This search finds the biaxial strain in the (0001) plane that gives Co2Ni3Cu2 (R3m) a density of 9.153 g/cm³, within 0.020 g/cm³. Each run is an EAM calculation in LAMMPS. No setting other than -3, -2, -1 and 0 % can be run.

The first run, at 0 %, gives 8.896 g/cm³.

It is known that stretching a crystal usually lowers its density. The value so far is too low, so the search continues with -1 %, which yields 9.026 g/cm³.

The linear estimate from the last two runs is about -2.0 %. The closest setting available is -2 %, which gives 9.162 g/cm³.

This matches the target within the tolerance. The search ends here, after three runs.